The goal was to identify which of 13 crystals that contain magnesium has a band gap of 0.8 eV to within 0.1 eV. For this purpose, the band gap was calculated with PBEsol in SIESTA, one candidate after another. Values of the mean nearest-neighbour distance for all candidates are available from earlier calculations and are listed below.

\begin{tabular}{lrr}
\hline
candidate & structure & mean nearest-neighbour distance (Å) \\
\hline
Mg3P2 & P-3m1 & 2.5984 \\
Lu2MgIn & Heusler & 3.1439 \\
Mg7Se2S5 & I-4m2 & 2.4885 \\
MgIn2 & Cmmm & 3.0399 \\
LaMg2TaO6 & C2/m & 2.0153 \\
MgZnSe2 & R-3m & 2.6813 \\
Y2MgS4 & spinel & 2.5620 \\
MgZn3O4 & Pmm2 & 1.9722 \\
NaMgP & P6\_3mc & 2.6540 \\
Mg3ZnS4 & C2/m & 2.5630 \\
MgCdSnS3 & P3m1 & 2.7039 \\
MgPb2TeSe2 & Immm & 2.9451 \\
MgZrBi2 & R-3m & 3.0046 \\
\hline
\end{tabular}

Earlier results for crystals that contain magnesium show that those with a larger mean nearest-neighbour distance mostly have a smaller band gap, and this trend guided the choice among the candidates. The first candidate, Mg7Se2S5, gives a band gap of 2.8 eV. The value exceeds the target, and we therefore selected Lu2MgIn, whose mean nearest-neighbour distance of 3.1439 Å is larger. Its calculation gives 0.0 eV. A straight line through the last two results puts the target at a mean nearest-neighbour distance of about 2.9566 Å. Of the candidates left, MgPb2TeSe2 comes nearest, with 2.9451 Å. It gives 0.2 eV. This is below the target, so we turned to a crystal with a smaller mean nearest-neighbour distance, namely MgZnSe2 (2.6813 Å), which gives 0.5 eV. As the value lies below the target, the search continued with Mg3ZnS4, which has a smaller mean nearest-neighbour distance of 2.5630 Å and gives 1.7 eV. A straight line through the last two results puts the target at a mean nearest-neighbour distance of about 2.6517 Å. Of those left, NaMgP comes nearest (2.6540 Å), and it gives 0.8 eV. This candidate is accordingly the crystal in question, which brought the search to an end.